We searched 12 crystals that contain zirconium for one with a volume per atom of 24.0 Å³, within 0.6 Å³, calculating the volume per atom of each candidate in turn with PBE+D3(BJ) in the unnamed plane-wave code.

The mean atomic mass of each candidate was already known and is listed below.

```
candidate           mean atomic mass (u)
ZrO2 (fluorite)                       41
ZrN2 (CdI2 type)                      40
YZr2 (R-3m)                           90
ZrO2 (P4_2/nmc)                       41
ZrSiS (PbFCl type)                    50
ZrS (rock salt)                       62
ZrBiSe3 (P3m1)                       107
ZrB (rock salt)                       51
Zr2C (P4/nmm)                         65
ZrC (rock salt)                       52
ZrSe2 (CdI2 type)                     83
ZrB2 (P6/mmm)                         38
```

The choice of the next candidate followed earlier results for crystals that contain zirconium, in which a higher mean atomic mass was mostly accompanied by a larger volume per atom.

ZrO2 (fluorite) was taken first, and its volume per atom came out at 11.0 Å³.

Because the last result was too low, YZr2, with a higher mean atomic mass of 90 u, was calculated next and gave 24.9 Å³.

The last two results, joined by a straight line, suggested a mean atomic mass of about 87 u. The next run was therefore for ZrSe2, at 83 u, and gave 24.3 Å³.

This crystal met the requirement, and no further candidates were checked.